Among 12 crystals that contain zirconium, one is sought whose effective electron mass is 0.52 mₑ, within 0.02 mₑ. Each candidate is calculated in turn, using rSCAN in VASP 6.6.1. The geometry of each crystal was relaxed beforehand, using PBE.

The table below lists the minimum direct gap of each candidate. These values come from earlier calculations.

| candidate | minimum direct gap (eV) |
|---|---|
| ZrTiSn2O6 (Amm2) | 1.8 |
| Mg2ZrTiO6 (Amm2) | 3.6 |
| Ca2ZrPbO6 (P4/mmm) | 2.6 |
| Sr2ZrPbO6 (P4/mmm) | 2.3 |
| ZrSiGe3SnN8 (Pm) | 1.8 |
| PbZrO3 (cubic perovskite) | 2.9 |
| ZrTi3O8 (P-4m2) | 2.6 |
| ZrTiS4 (P-4m2) | 0.6 |
| ZrHf3O8 (P-4m2) | 4.7 |
| SrCaZr2O6 (P4/mmm) | 4.2 |
| ZrHf2TiO8 (Pmm2) | 2.7 |
| Mg2ZrTiO6 (P4/mmm) | 1.7 |

For crystals that contain zirconium, a larger minimum direct gap mostly goes with a larger effective electron mass. The search uses this as a guide.

PbZrO3 is the first candidate. Its effective electron mass is 0.29 mₑ.

The result is too low. The next candidate is Mg2ZrTiO6 (Amm2), with a larger minimum direct gap of 3.6 eV. It gives 0.52 mₑ.

That matches the target. No further crystal needs to be checked.